We seek the strain along [1-100] under uniaxial stress for which the calculated band gap of Si3N4 (P6_3/m) equals 6.42 eV within 0.01 eV. All runs use PBE0@PBE in GPAW 26.7.0. Before these calculations, the structures had been relaxed with a different method, PBE. The setting can take only the values -3, -2, -1 and 0 %, and each run uses one of these.

We begin at -3 %, which yields 6.24 eV. Since the first run sat at the end of the available range and fell short of the target, the remaining candidates all lie on one side. -2 % is taken next and yields 6.31 eV. A straight line through the last two runs reaches the target at about -0.4 %. The nearest available setting is 0 %, which gives 6.42 eV. The result lies within the tolerance of the target value, and the search stops after three runs.